Target: a change in volume per atom of 2.8 %, within 0.2 %, among 9 silver-doped crystals. Candidates were calculated one by one with SevenNet-0+D3(BJ) in SevenNet 0.13.0.

For each candidate, the distance to the site's neighbours from earlier calculations is as follows:

```
candidate	crystal structure	defect	mean distance to neighbours (Å)
MgZnSi2O6	R3	Ag-doped, cell of 40 atoms	2.12
Sb2Te3	R-3m	Ag-doped, cell of 35 atoms	2.98
SiO2	I4_1/amd	Ag-doped, cell of 30 atoms	2.04
HgIBr	P-4m2	Ag-doped, cell of 24 atoms	2.67
Mg7ZnS8	Cmmm	Ag-doped, cell of 48 atoms	2.66
HfSiO4	F-43m	Ag-doped, cell of 24 atoms	1.99
ZnSnP2	I-42d	Ag-doped, cell of 32 atoms	2.46
CuInS2	I-42d	Ag-doped, cell of 32 atoms	2.48
MgZn3O4	P3m1	Ag-doped, cell of 32 atoms	2.21
```

Going by earlier results for silver-doped crystals, candidates with a larger distance to the site's neighbours should mostly have a smaller change in volume per atom, so the choice is made on that basis. First up is Ag-doped MgZn3O4: its change in volume per atom comes out at 1.9 %. Since the value falls short, we chose Ag-doped MgZnSi2O6, with a smaller distance to the site's neighbours of 2.12 Å, and obtained 2.1 %. The value is too low, so the next candidate, Ag-doped SiO2, has a smaller distance to the site's neighbours (2.04 Å). It yields 8.3 %. No crystal was found. On the evidence gathered and the rule steering the search, the distance to the site's neighbours ought to lie between 2.04 Å and 2.12 Å, and no untried candidate has a distance to the site's neighbours in that range. The best result was Ag-doped MgZnSi2O6's, at 2.1 %.